Using tblite 0.8.0 with GFN1-xTB, I looked for the biaxial strain in the (001) plane at which the density of BP (zinc blende) came to 2.84 g/cm³, allowing a deviation of 0.01 g/cm³. I was limited to runs at 0, +0.8, +1.6 and +2.4 %, so no intermediate settings were tried.

I started at 0 %, which gave 2.90 g/cm³. Since stretching a crystal usually lowers its density and the current value was too high, the next run went to +0.8 %. That run gave 2.87 g/cm³. A linear estimate from the previous two points gave about +1.60 %. I ran the nearest available setting, +1.6 %, which gave 2.84 g/cm³. Since that was close enough to 2.84 g/cm³, no further runs were needed.